We seek the biaxial strain in the (100) plane at which the density of ZrTiN2 (P4/mmm) reaches 6.128 g/cm³ within 0.008 g/cm³, using calculations with MACE-MPA-0 in MACE 0.3.16. Computations were restricted to 0, +0.75, +1.5 and +2.25 %.

The first run, at 0 %, gives 6.234 g/cm³. Because stretching a crystal usually lowers its density, a value that is too high calls for +0.75 %. This gives 6.179 g/cm³. From a straight line through the last two results, the target lies at about +1.45 %. We run at +1.5 %, the nearest setting available, and obtain 6.125 g/cm³. This meets the target within tolerance, which ends the search.